Here we search for the pressure at which the band gap of NaYAsBr (R3m) equals 2.915 eV to within 0.030 eV, using PBEsol0 in the unnamed code. Before these calculations, all structures were relaxed with LDA. The settings we can compute are limited to 0, 2, 4, 6 and 8 GPa.

Our first run is at 0 GPa and gives 3.329 eV.
A first run at the outermost setting gave a value that was too high. The only way to go from there is toward the other end, so we tried 2 GPa next and got 3.171 eV.
A linear estimate based on the last two runs gives about 5.2 GPa. The closest available choice is 6 GPa, which yields 2.896 eV.
This meets the target of 2.915 eV within the tolerance, so no further runs are needed.